**Which value of the pressure brings AlInAs2 (P-4m2) to the wanted minimum direct gap**

I wanted to find the pressure at which AlInAs2 (P-4m2) has a minimum direct gap of 1.309 eV (tolerance 0.010 eV), so I ran ABINIT 10.8.3 with G0W0@PBE at several settings. Before these calculations I had relaxed the crystal structures with PBEsol. I can't choose the setting freely. The runs can be done at 0, 0.5, 1 and 2 GPa and at no other values.

My first run, at 0 GPa, gave 1.252 eV.

The value from my first run was too low, and that run had used the last setting available in that direction. That left one side only, so I tried 0.5 GPa and got 1.310 eV.

Close enough to the target, so I stopped here.

Interpolating between the runs, exactly 1.309 eV would be reached at about 0.491 GPa.